### Candidate selection for a required longitudinal speed of sound among crystals of space group Pm-3m

Which of 9 crystals of space group Pm-3m has a longitudinal speed of sound of 3.4 km/s, within 0.1 km/s? Candidates are calculated one by one, using PBEsol in VASP.

The following table gives the known mean atomic mass for every candidate.

```
candidate  mean atomic mass (u)
Y3AlP4                       52
La3ScP4                      73
Sr3BiN                       97
Li4H3I                       20
Ba4Te3S                     121
Sr3CdO4                      55
Sc4Bi3Sb                    116
SnPb3Se4                    132
Mg8Si3Sn                     33
```

For crystals of space group Pm-3m, previous results indicate that the longitudinal speed of sound is mostly lower where the mean atomic mass is higher. The choice of the next candidate follows this trend.

Sc4Bi3Sb was calculated first and gives 3.8 km/s.

Being too high, this points towards a higher mean atomic mass. The candidate SnPb3Se4, with a mean atomic mass of 132 u, gives 3.5 km/s.

This crystal fits the target, and the search stops here.